Which of 12 crystals with the rock-salt structure has a band gap of 7.358 eV, within 0.200 eV? Candidates were calculated one after another with GLLB-SC in GPAW. Prior to these calculations, all structures were relaxed with PBEsol.

Known values of the mean atomic mass for all candidates are given in the following table.

```
candidate  mean atomic mass (u)
SrO                       51.81
KH                        20.05
BaTe                     132.47
MgTe                      75.95
BaSe                     108.15
NaBr                      51.45
MgO                       20.15
RbI                      106.18
CsF                       75.95
CaSe                      59.52
BaS                       84.70
TlBr                     142.14
```

In earlier results for crystals with the rock-salt structure, those with a higher mean atomic mass were mostly found to have a smaller band gap, and the candidates were selected accordingly.

Starting with CsF, we obtain a band gap of 10.552 eV. With the value above the target, we turned to BaTe, whose mean atomic mass is higher at 132.47 u, giving 3.131 eV. Assuming a linear relation between the last two points, the target corresponds to a mean atomic mass of roughly 100.28 u. Among the candidates left, RbI is closest at 106.18 u, and it yields 7.347 eV. With this result within the tolerance, the crystal meets the target of 7.358 eV, and no further candidates were examined.